The electron affinity of ZrSnS4 (P2/m) depends on the number of layers. We look for the number of layers at which it equals 6.44 eV, within 0.01 eV. All runs use r2SCAN+rVV10 in the unnamed plane-wave code. The allowed settings are 1, 2, 3 and 5 layers, and no others.

Step 1: run at 2 layers. The value is 6.38 eV. The result is below the target. To learn which way the value moves, we run at 1 layer. This gives 6.28 eV. We moved away from the target. The next setting, 5 layers, lies on the other side. There we get 6.44 eV. The tolerance is met. The search took three runs.